A target volume per atom for Sr2ZnWO6 (P2_1/c): search over the biaxial strain in the (001) plane

The biaxial strain in the (001) plane is sought at which the volume per atom of Sr2ZnWO6 (P2_1/c) reaches 12.404 Å³, within 0.010 Å³. This is answered by calculations with WC in SIESTA 5.4.2. The runs are limited to -0.75, 0, +0.75 and +1.5 %.

First, 0 % is tried. It gives 12.487 Å³.
The present value is too high. The side to search is set by a known relation: stretching a crystal usually gives it more volume. Accordingly -0.75 % is used. It yields 12.405 Å³.
The result is close enough to 12.404 Å³, and the search is complete.